## Screening crystals of space group R3m for a target minimum optical phonon frequency

The question is which of 11 crystals of space group R3m reaches a minimum optical phonon frequency of 45.0 cm⁻¹ within 3.0 cm⁻¹. Calculations with PET-OMat-S in UPET address one candidate at a time. For each candidate, the bulk modulus is already available from earlier calculations. Values are listed below.

```
candidate    bulk modulus (GPa)
Ga5As4P                    62.7
Si2Ge3Sn2C                 59.6
V2NiPtSi2                 157.9
Cd5Hg3Se4S4                46.8
GaIn2AuSb4                 41.3
Al2Ga3P4N                  83.0
Zr2W2C3                   241.8
Hg5TeSeS3                  41.6
Al4GaP5                    80.7
AlGa6Sb4As3                49.6
Mn2CoPdSb2                105.8
```

Earlier results for crystals of space group R3m show that those with a higher bulk modulus mostly have a higher minimum optical phonon frequency. This guides the choice of candidates.

Candidate 1, Zr2W2C3: minimum optical phonon frequency 60.3 cm⁻¹.

Too high. Next is V2NiPtSi2, with the lower bulk modulus of 157.9 GPa, giving 98.9 cm⁻¹.

For V2NiPtSi2 the result moved the wrong way. This shows that bulk modulus alone does not determine the outcome. The search continues. A candidate with a lower bulk modulus should bring the value down. The next one is Hg5TeSeS3, whose bulk modulus is 41.6 GPa, and it gives 15.8 cm⁻¹.

By a linear estimate from the last two results, the target lies at about 82.5 GPa in bulk modulus. Next is Al2Ga3P4N (83.0 GPa): 57.8 cm⁻¹.

A straight line through the last two results puts the target at a bulk modulus of about 70.4 GPa. Nearest among those left: Ga5As4P (62.7 GPa), giving 43.2 cm⁻¹.

This is the crystal that was sought. The search ends.